## Setting the volume per atom of ZrHfSeC (R3m): a search over biaxial strain in the (0001) plane

The question is which biaxial strain in the (0001) plane brings the volume per atom of ZrHfSeC (R3m) to 16.419 Å³, within 0.050 Å³. Calculations with PBEsol in VASP answer it. The available settings are limited to -2.4, -1.2, 0, +1.2 and +2.4 %.

First run, at 0 %: 15.919 Å³. Stretching a crystal usually gives it more volume. With the value too low, the next run uses +1.2 % and gives 16.167 Å³.

The last two runs, joined by a straight line, put the target near +2.4 %. The run at +2.4 %, the closest setting available, gives 16.418 Å³. This meets the target of 16.419 Å³ within tolerance, so no further runs are needed.